**Search over pressure for the change in volume per atom of TaSiSnC (Pmm2)**

Calculations with r2SCAN in VASP were used to find the pressure at which the change in volume per atom of TaSiSnC (Pmm2) came to −5.11 %, to within 0.20 %. Runs were available for 2.5, 5, 7.5 and 10 GPa, and only for these.

The run at 10 GPa came first and yielded −6.70 %.

The first run used a setting at one end of the range and gave a value that was too low. The search therefore moved to the only side left and tried 5 GPa, which gave −3.63 %.

A straight line through the last two runs reached the target at about 7.4 GPa. The nearest available setting was 7.5 GPa, which gave −5.24 %.

This was within the tolerance, and the search ended after three runs.